Using Quantum ESPRESSO 7.5 with PBE+D3(BJ), we locate the shear strain between [1-100] and [0001] at which AlBPN (R3m) reaches a band gap of 0.54 eV to within 0.01 eV. The available settings are limited to 0, +1.5, +3 and +4.5 %.

The first run, at +1.5 %, gives 0.70 eV. Since one run alone does not reveal the direction and the value is too high, we try +4.5 % next and obtain 0.55 eV. This value is within the tolerance, which ends the search.